Which of 11 crystals of four elements has a longitudinal speed of sound of 2.914 km/s, to within 0.200 km/s? To find out, the longitudinal speed of sound is calculated for one candidate at a time with MACE-MPA-0 in MACE.

The candidates and their known values of mean atomic mass are these:

| candidate | mean atomic mass (u) |
|---|---|
| LaTa2AlO8 (Cm) | 55 |
| Li2TiWO6 (R3) | 34 |
| Sc2TaNbO8 (Cmmm) | 41 |
| Cd5TeSe2S2 (I-4m2) | 91 |
| TiTa2SiC2 (P-3m1) | 77 |
| Ba2TaOsO6 (P4/mmm) | 74 |
| La4Zr2SiO12 (R-3) | 50 |
| AlAgSnTe4 (I-4) | 109 |
| ZrTaSiC (R3m) | 78 |
| FeCo2Ni4Au (Pmm2) | 76 |
| ScAl2InO6 (P-3m1) | 31 |

The choice is guided by what earlier results show for crystals of four elements: those with a higher mean atomic mass mostly have a lower longitudinal speed of sound. Beginning with FeCo2Ni4Au, we obtain a longitudinal speed of sound of 5.376 km/s. To bring the value down, the next choice has a higher mean atomic mass: AlAgSnTe4, at 109 u, giving 2.832 km/s. With that result, the search has found its crystal, after two runs.